Which biaxial strain in the (001) plane brings the volume per atom of AuPdSn8 (C222) to 25.9 Å³, within 0.1 Å³, was established by successive PBE calculations with CP2K 2026.2. Calculations are available only at -2, -1, 0, +1 and +2 %, so the search is confined to these settings.

At +2 %, the initial run yields 26.7 Å³.
It is known that stretching a crystal usually gives it more volume. As the result so far was too high, the search continued with 0 %, yielding 26.2 Å³.
According to a linear estimate from the last two runs, the target lies near −1.2 %. At −1 %, the nearest setting available, the calculation yields 25.9 Å³.
That result falls within the tolerance, which brought the search to an end.